Calculations with SevenNet, using SevenNet-l3i5, are performed candidate by candidate in order to find which of 11 point defects in crystals that contain lanthanum has a defect formation energy of 11.046 eV, within 0.400 eV. From earlier work, the outward shift of the neighbours is available for each of the candidates, and is collected in the following table.

```
candidate    crystal structure                                                               defect  mean outward shift of neighbours (Å)
LaSi                      Pnma                                         La vacancy, cell of 31 atoms                                   0.1
LaYCu2Sb4                 P4mm                                         La vacancy, cell of 31 atoms                                  -0.1
La4B2N5                   C2/m                          La vacancy (10-fold site), cell of 32 atoms                                   0.1
LaYAl2O6                   R32                                          Y vacancy, cell of 39 atoms                                   0.2
LaTeCl                    Pnma                                         Cl vacancy, cell of 23 atoms                                   0.0
Ba2LaNbO6                 I4/m                                         La vacancy, cell of 39 atoms                                   0.0
KLaTi2O6                  Amm2                            O vacancy (site 1 of 4), cell of 29 atoms                                   0.1
La2CuIr4Si3              P-4m2                           Si vacancy (5-fold site), cell of 29 atoms                                   0.1
LaOF                      R-3m                                         La vacancy, cell of 23 atoms                                   0.2
LaPb3                   P4/mmm  La vacancy, +1% biaxial strain in the (001) plane, cell of 31 atoms                                  -0.1
La2Lu2Y2O9                P3m1                     Lu-on-Y antisite (site 1 of 2), cell of 45 atoms                                  -0.1
```

In earlier results for point defects in crystals that contain lanthanum, the outward shifts of the neighbours and defect formation energies have mostly risen together, a larger outward shift of the neighbours usually meaning a higher defect formation energy. The selection follows this pattern.

1. The first candidate is the Lu-on-Y antisite in La2Lu2Y2O9, whose defect formation energy comes out at -0.171 eV.
2. Being too low, the result points towards a larger outward shift of the neighbours. The choice falls on the Y vacancy in LaYAl2O6 (0.2 Å), which gives 11.200 eV.

This is the crystal that was sought, and the search ends after two runs.